### Searching crystals of three elements for a target band gap

Among 13 crystals of three elements, we look for a band gap of 1.09 eV, with a tolerance of 0.10 eV. The band gap is calculated with GLLB-SC in GPAW, one crystal after another. The structures used here come from an earlier relaxation with rev-vdW-DF2.

Each candidate's mean atomic mass is available in advance, as listed below.

```
candidate  structure  mean atomic mass (u)
CdSn3O4         C2/m                  66.6
W2Te3Se        P-3m1                 138.2
AlIn2N3         Cmcm                  49.8
WTeS           P-3m1                 114.5
MgSnO2          Aem2                  43.8
InB2N3          Amm2                  29.7
Ge2BrN        Pmn2_1                  59.8
CdSnO2          Aem2                  65.8
CdH2O2         P-3m1                  29.3
Ge3SnS4           Pm                  58.1
ZnSnTe2          R3m                 109.8
AlBN2           Pmmn                  16.5
WMoTe4         P-6m2                 131.7
```

For crystals of three elements, earlier results suggest that as the mean atomic mass rises, the band gap tends to fall. That helps in choosing which candidate to try.

First we calculate ZnSnTe2 and obtain 0.71 eV. Since the value is too low, we move to CdSn3O4, which has a lower mean atomic mass (66.6 u). The result is 1.11 eV. This is the crystal we were after, which ends the search after two runs.